At which biaxial strain in the (001) plane does the mean nearest-neighbour distance of Sr2HfRuO6 (I4/m) come to 2.127 Å, to within 0.001 Å? Calculations with PET-OMat-S in UPET 0.3.1 are used to find out. Permitted settings for the runs: -1.5, -1, -0.5 and 0 %.

A first calculation at -0.5 % yields 2.133 Å. The current result is too high. Since stretching a crystal usually moves its atoms apart, the next run uses -1 %, on the side this indicates. It gives 2.127 Å. The result is within the tolerance, so no further runs are needed. Total: two runs.